The aim is to find the biaxial strain in the (001) plane at which the volume per atom of BaPd2TeC (P4mm) equals 20.37 Å³ to within 0.03 Å³. Calculations were performed with PBEsol in VASP 6.6.1. The computed settings are restricted to -3, -2, -1 and 0 %.

The first run, at −3 %, gives 20.09 Å³. It is known that stretching a crystal usually gives it more volume. As the value so far is too low, the next run used −2 % and yielded 20.26 Å³.

A straight line through the last two runs reaches the target at about −1.4 %. The nearest available setting is −1 %, which gives 20.43 Å³. The results at the neighbouring settings −2 % and −1 % enclose the target of 20.37 Å³, and both miss it by more than the tolerance. The closest value, 20.43 Å³, belongs to −1 %. Linear interpolation places the target near −1.4 %.